Search for the thickness of a film with (010) faces that brings the surface energy of PtIrSi2 (P2_1/m) to 1.99 J/m², within 0.02 J/m². The values are calculated with PBE in GPAW 26.7.0. The calculations can be done at 3.6, 5.4, 7.2 and 8.9 Å and at no other setting.

The first run is at 3.6 Å. It gives 1.43 J/m². The first run used a setting at one end of the range. Its result was too low. Only settings on one side remain. The next run uses 5.4 Å and gives 1.90 J/m².

Not far enough yet. Continuing in the same direction, the run at 8.9 Å gives 1.99 J/m². This lies within the tolerance. The search ends.